Finding the biaxial strain in the (0001) plane at which Al4C3 (R-3m) reaches a wanted minimum direct gap

At which biaxial strain in the (0001) plane does the minimum direct gap of Al4C3 (R-3m) reach 1.89 eV, within 0.01 eV? We answer this with PBEsol calculations in VASP. Runs can be performed at -1.5, 0, +1.5 and +3 %, but not at any intermediate setting.

Our first run is at -1.5 % and gives 1.93 eV. Starting from an extreme setting, the first result came out too high. This leaves the settings on one side only, and the next run, with +1.5 %, yields 1.89 eV. The result falls within the tolerance, and no further runs are needed.